## What pressure gives BaBr2 (Pnma) the band gap we are after

The question is simple: for which pressure does the band gap of BaBr2 (Pnma) come to 4.227 eV, within a margin of 0.020 eV? Calculations with PBEsol in CP2K 2026.2 supply the answer. Any answer has to come from a short list, since runs are available at 0, 2, 4 and 8 GPa and nowhere in between.

Starting at 0 GPa, we obtain 4.447 eV. The search began at an extreme setting, and the result came out too high. That leaves settings on one side only. Trying 2 GPa next gives 4.346 eV. A linear estimate from the last two runs points to roughly 4.4 GPa, so the next run is at 4 GPa, the nearest available, giving 4.234 eV. That is within the tolerance, so the search stops here.